### Search over thickness of a film with (110) faces for a set band gap of SiS2 (I-42d)

The band gap of SiS2 (I-42d) should come to 2.285 eV (tolerance 0.007 eV). The thickness of a film with (110) faces is varied, and each setting is calculated with PBEsol in GPAW with local orbitals. We can set up runs at 7.6, 9.5, 11.4 and 13.3 Å and at no other setting.

Starting at 11.4 Å, the calculation gives 2.408 eV. The value is above the target. To learn the direction, 9.5 Å is tried next and gives 2.401 eV. The last step went the right way but not far enough. Further on, at 7.6 Å, the value is 2.281 eV. Target reached, and the search ends after three runs.